## Picking out one of the crystals of two elements by its mean nearest-neighbour distance

The question is which of 14 crystals of two elements reaches a mean nearest-neighbour distance of 3.030 Å, give or take 0.030 Å. Each candidate gets its own PET-MAD-S 1.6 calculation in UPET 0.3.1. We already have the mean atomic mass for every candidate, listed below.

```
candidate	mean atomic mass (u)
Pd2Rh (C2/m)	105.25
Zn3Sb2 (Pn-3m)	87.93
InSb (NiAs type)	118.29
GeS (rock salt)	52.34
Si2Ge (P3m1)	42.93
LiPb (Amm2)	107.07
Si4Sn (Imma)	46.21
Ti3In (P6_3/mmc)	64.61
GaN (zinc blende)	41.87
HgTe (zinc blende)	164.09
Cu3Ir (Cmmm)	95.71
CoGe2 (Cmce)	68.06
CaPb2 (Pnma)	151.49
CaCl2 (Pnma)	36.99
```

So to pick the next candidate, we lean on what earlier results show for crystals of two elements: those with a higher mean atomic mass mostly have a larger mean nearest-neighbour distance.

We begin with CaPb2 and get a mean nearest-neighbour distance of 3.258 Å.

Too high. Next is InSb, whose mean atomic mass is lower at 118.29 u, and it gives 3.058 Å.

That's within the tolerance of the target, so we have found our crystal.